Target: band gap of 3.79 eV for LaAlO3 (R-3c), within 0.01 eV. Setting to vary: isotropic strain. Calculations with PBE in the unnamed plane-wave code. Settings are limited to -3.97, 0, +0.34 and +1.09 %. Other values cannot be run.

Initial setting 0 %. Got 4.02 eV. Too high. Probe at +0.34 % to find the direction. It gives 4.03 eV.

Direction was wrong. Other side, −3.97 %, gives 3.79 eV. The result is within the tolerance. The search is finished after three runs.